Finding the biaxial strain in the (001) plane that gives LiHf2BiO6 (C2/m) a wanted band gap

Our aim is to tune the biaxial strain in the (001) plane until the band gap of LiHf2BiO6 (C2/m) equals 3.20 eV within 0.01 eV, with every step computed using PBE in VASP 6.6.1. The settings available for the runs are limited to -1.6, -0.8, 0, +0.8 and +1.6 %.

We begin at 0 %, where the calculation yields 3.25 eV. The value so far lies above the target. Since one run cannot show the direction to go, we try +0.8 % next and obtain 3.29 eV. A straight line through the last two runs reaches the target at about −1.00 %. The nearest available setting is −0.8 %, and there the result is 3.20 eV. Since this is within the tolerance, no further runs are needed, and the search ends after three runs.